The aim is to identify, among 11 crystals that contain aluminium, one with a minimum direct gap of 1.99 eV within 0.07 eV. The candidates are calculated one after the other with LDA in CP2K 2026.2. From earlier calculations, the formation energy is known for each of the candidates. The table below gives these values.

| candidate | structure | formation energy (eV/atom) |
|---|---|---|
| Al2InSbP2 | I-4m2 | -0.311 |
| Al2TlP3 | I-4m2 | -0.335 |
| MgAlGa3CdO8 | R3m | -2.332 |
| AlAs | wurtzite | -0.496 |
| Al3AsP2 | Cm | -0.582 |
| Al4SbAs3 | Amm2 | -0.390 |
| AlGa4As5 | I-4 | -0.363 |
| ScAlN2 | P-6m2 | -1.819 |
| Al2GaInP4 | Cm | -0.460 |
| AlGa4In3N8 | Pm | -0.637 |
| Al2GaN3 | P3m1 | -1.440 |

Earlier results for crystals that contain aluminium show that those with a higher formation energy mostly have a smaller minimum direct gap. This is used to guide the choice of candidates.

The first candidate is Al2GaInP4, for which a minimum direct gap of 1.66 eV is obtained. Since the value falls short of the target, a candidate with a lower formation energy is chosen, namely Al3AsP2 (-0.582 eV/atom). The calculation yields 1.90 eV. A straight line through the last two points meets the target at a formation energy of about -0.628 eV/atom. The candidate nearest to this among those left is AlGa4In3N8 (-0.637 eV/atom), which gives 0.86 eV. Against the expectation from the rule of thumb, the value for AlGa4In3N8 lies further from the target. It follows that the formation energy is not all that matters, and further candidates are examined. A crystal with a lower formation energy is needed because the last value is too low. The choice falls on ScAlN2 (formation energy -1.819 eV/atom), which gives 2.02 eV. The result lies within the tolerance of the target, so this is the crystal that was looked for, and the search is concluded after four runs.